Target: a volume per atom of 16.4 Å³, within 1.0 Å³, for one of 11 crystals of space group P4/m. Calculations are done one at a time with PBEsol in Quantum ESPRESSO.

For each candidate the table gives the mean atomic mass, which is known beforehand.

```
candidate  mean atomic mass (u)
Cs2ZnSnI6                121.13
Al5Rh4Ru                  64.76
Al5NiRh4                  60.52
HfTi5Sn4                  89.27
Na2TaNbO6                 41.58
Ta2Ga3                   114.21
Sr2HfTiO6                 49.76
Ta2In3                   141.27
Cs2BaSnI6                128.33
Ta2Al3                    88.57
Sr2HfSnO6                 56.84
```

Earlier results for crystals of space group P4/m show that those with a higher mean atomic mass mostly have a larger volume per atom. This guides the choice. First candidate: Al5Rh4Ru, with a volume per atom of 13.1 Å³. To bring the value up, Ta2Al3 is chosen (mean atomic mass 88.57 u, higher). Result: 16.0 Å³. This is the crystal that was looked for, so the search stops here.